For MgB2 (P6/mmm), the aim is a pressure of 3.4 GPa within 0.4 GPa, reached by varying the uniaxial strain along x. The runs use PBE in the unnamed plane-wave code. Runs can be carried out at -3, -2.5, -2, -1.5, -0.5, +1, +1.5, +2, +2.5 and +3 %, and at no other setting.

The opening run is made at +2 % and gives -3.3 GPa. It is known that stretching a crystal lowers the pressure in it. As the result so far is too low, the search moves to -2 %, where the value is 3.6 GPa.

This satisfies the tolerance, which concludes the search. An interpolation between the runs gives about -1.884 % for a value of precisely 3.4 GPa.